## Identifying a crystal with the required effective hole mass from among crystals of space group P3m1 that contain selenium

We require a crystal, from 12 crystals of space group P3m1 that contain selenium, whose effective hole mass is 0.18 mₑ (tolerance 0.01 mₑ). Each candidate is calculated in turn with Quantum ESPRESSO 7.5 at the PBE+D3(BJ) level. The band gap of each candidate is known from earlier calculations and is listed below.

```
candidate	band gap (eV)
Cd6SeS5	0.742
AlGaSeS	1.224
GaIn3Se2S2	0.489
Ga4SeS3	1.376
AlGaTl2Se3S	0.325
Ga2TeSe	0.304
Al4Te2SeS	0.912
GaIn3Se3S	0.458
Ga7InSe8	0.609
Al2Tl2Se3S	0.615
In4SeS3	0.647
Sn2SeS3	0.606
```

The selection draws on earlier results for crystals of space group P3m1 that contain selenium, in which a larger band gap has mostly been accompanied by a larger effective hole mass.

First candidate: AlGaSeS, giving an effective hole mass of 0.41 mₑ. Since the value is too high, the search moves to a smaller band gap and takes In4SeS3 (0.647 eV), which yields 0.22 mₑ. The straight line through the two latest results meets the target at a band gap of about 0.526 eV. Among the remaining crystals GaIn3Se2S2, with 0.489 eV, is closest, and its result is 0.29 mₑ. The result for GaIn3Se2S2 moved away from the target, contrary to the rule of thumb, so the band gap is not the only factor at work. Being too high, this points towards a smaller band gap. The candidate Ga2TeSe, with a band gap of 0.304 eV, gives 0.18 mₑ. That matches the target of 0.18 mₑ, so this is the crystal being looked for.